I looked for a crystal among 8 crystals that contain copper with a maximum zone-centre phonon frequency without LO shift of 351.6 cm⁻¹, give or take 9.0 cm⁻¹. Each candidate was calculated in turn with PBEsol in VASP.

From earlier calculations I have the mean nearest-neighbour distance for every candidate:

| candidate | structure | mean nearest-neighbour distance (Å) |
|---|---|---|
| ScCuTeO | Pmm2 | 2.18 |
| HfCu2HgS4 | I-42m | 2.33 |
| Cu2HgGeTe4 | I-42m | 2.59 |
| Cu2AgRu | P3m1 | 2.57 |
| AlNiCu | Imm2 | 2.48 |
| Cu2SnSb | P-6m2 | 2.60 |
| ZnCuO2 | P-4m2 | 1.96 |
| InCu | CsCl type | 2.79 |

Among crystals that contain copper, a larger mean nearest-neighbour distance has mostly gone with a lower maximum zone-centre phonon frequency without LO shift in earlier results, so I let that guide which candidate to try.

1. For InCu, the first one I calculated, the maximum zone-centre phonon frequency without LO shift is 130.7 cm⁻¹.
2. Too low. I moved to HfCu2HgS4, whose mean nearest-neighbour distance is smaller at 2.33 Å, and got 370.9 cm⁻¹.
3. That is too high, so next is a crystal with a larger mean nearest-neighbour distance: AlNiCu, with 2.48 Å. It gives 312.8 cm⁻¹.

After three runs, the search ends without a match. Going by the results so far and the rule I used to pick candidates, the crystal I am after should have a mean nearest-neighbour distance between 2.33 Å and 2.48 Å, but none of the untried candidates falls in that range. The closest I got was HfCu2HgS4, at 370.9 cm⁻¹.